Matching a wanted ionisation energy within sheets that contain hafnium: a computational search

Using GPAW with LDA, we calculate the ionisation energy of 9 sheets that contain hafnium, one at a time, until one reaches 6.5 eV within 0.1 eV. All structures had been relaxed with PBE+D3(BJ) before these calculations.

The table below lists the band gap for every candidate, taken from earlier calculations.

```
candidate,form,band gap (eV)
HfSn2S6,single layer,0.80
Hf4Se3S5,single layer,0.66
Zr2Hf2Se3S5,single layer,0.43
ZrHf2TiS8,single layer,0.48
HfS2,4 layers,0.87
HfTiS4,2 layers,0.16
HfSeS,4 layers,0.44
HfSn2Se6,2 layers,0.15
Zr3HfS8,single layer,0.97
```

Since earlier results for sheets that contain hafnium mostly pair a larger band gap with a higher ionisation energy, we choose candidates accordingly.

Starting with ZrHf2TiS8, we obtain an ionisation energy of 6.3 eV. Since the value falls short, we try Hf4Se3S5, whose band gap is larger at 0.66 eV. It gives 6.1 eV. Against expectation, Hf4Se3S5 moved the result away from the target. The band gap is clearly only part of the picture, and we continue. Since the value falls short, we try Zr3HfS8, whose band gap is larger at 0.97 eV. It gives 6.6 eV. This crystal is the one we were looking for, and the search ends here after three runs.